Matching a required minimum direct gap within crystals that contain aluminium

Which of 11 crystals that contain aluminium has a minimum direct gap of 0.81 eV, within 0.10 eV? The minimum direct gap is calculated with optB88-vdW in SIESTA for one candidate at a time. Before these calculations, all structures were relaxed with PBEsol.

The mean atomic mass of each candidate is already known and is listed below.

\begin{tabular}{lrr}
\hline
candidate & structure & mean atomic mass (u) \\
\hline
AlGa3In2N6 & P31m & 45.82 \\
TiAl2O5 & Cmc2\_1 & 22.73 \\
ZnAl2O4 & spinel & 26.19 \\
Sc2Al2InN5 & I4/mmm & 32.87 \\
Al6InSb5As2 & Imm2 & 73.95 \\
MgZnAl4O8 & F-43m & 23.26 \\
YSc2Al3N6 & Cm & 28.65 \\
LuYAl2O6 & P-3m1 & 41.38 \\
Al3Ga2InN6 & P3m1 & 34.94 \\
Sc4AlN5 & C2/m & 27.68 \\
YScAlN3 & I4mm & 33.81 \\
\hline
\end{tabular}

Within crystals that contain aluminium, earlier results link a higher mean atomic mass to a smaller value of minimum direct gap in most cases. The candidates are chosen accordingly.

For TiAl2O5, the first candidate, the calculation gives 3.43 eV. To bring the value down, the next candidate is AlGa3In2N6, with a higher mean atomic mass of 45.82 u. Its result is 1.40 eV. Too high a value calls for a higher mean atomic mass, so Al6InSb5As2 (73.95 u) follows. It gives 0.86 eV. This crystal matches the target 0.81 eV, so the search stops here after three runs.